Question: at which biaxial strain in the (100) plane does the mean nearest-neighbour distance of KTiSeO (Pmm2) reach 2.235 Å, within 0.001 Å? The answer is obtained from PBEsol calculations in Quantum ESPRESSO 7.5. Calculations are available only at -1.5, -0.75, 0, +0.75 and +1.5 %.

Starting at +1.5 %, the value obtained is 2.249 Å. It is known that stretching a crystal usually moves its atoms apart. As the value so far is too high, the search continued with 0 %. The result was 2.235 Å. This meets the target within the tolerance. No further runs were made.